The question for this entry: which of 12 crystals that contain tungsten has an effective hole mass of 4.541 mₑ, within 0.070 mₑ? We calculate the effective hole mass with PBEsol in VASP, one candidate at a time.

Before starting, it helps to have the minimum direct gap of each candidate at hand. These values come from earlier calculations:

```
candidate        minimum direct gap (eV)
AlAgW2O8 (C2/c)                      1.9
HfWH2O6 (R-3)                        2.6
K2WO4 (C2/m)                         4.7
CsNbWO6 (Imma)                       3.0
Ag2WO4 (spinel)                      1.4
NbVWO8 (Cm)                          1.9
LiLaW2S8 (I-4)                       0.9
WSb2O6 (Aea2)                        1.2
Na2WO4 (spinel)                      4.9
NaInW2O8 (P2)                        3.0
BaSrW2O8 (I-4)                       4.4
Ag2WSnO6 (R-3)                       1.8
```

To pick candidates we lean on earlier results for crystals that contain tungsten: those with a larger minimum direct gap mostly have a larger effective hole mass.

Our first calculation is for Ag2WO4: 2.215 mₑ. The result is below the target. We move to a larger minimum direct gap and pick K2WO4 (4.7 eV), which gives 3.045 mₑ. Below target, so we go to Na2WO4, whose minimum direct gap is larger at 4.9 eV. Result: 4.529 mₑ. This is within the tolerance, so the search ends with this crystal after three runs.